Band gap among crystals of space group C222

For 9 crystals of space group C222, the band gap is calculated successively with LDA in GPAW until one is found with a value of 4.655 eV, within 0.100 eV. The calculations rest on crystal structures obtained beforehand by relaxation with r2SCAN. The following table lists the candidates together with their mean atomic mass, which is already known.

```
candidate  mean atomic mass (u)
InAlSb2                   96.33
W2MoSi6                   70.24
Al2GaN3                   27.62
Si11Sn                    35.64
V2H                       34.30
Si2GeO6                   24.98
Ga6AsP5                   54.01
Al6AsP5                   32.64
In6AsP5                   76.56
```

Earlier results for crystals of space group C222 show that those with a higher mean atomic mass mostly have a smaller band gap, and this tendency guides the choice of candidates. The first candidate is Al2GaN3, and its band gap comes out at 3.296 eV. The value lies below the target. The next candidate is therefore Si2GeO6, with a lower mean atomic mass of 24.98 u, and its calculation yields 4.662 eV. This crystal thus satisfies the condition of the search, which ends here.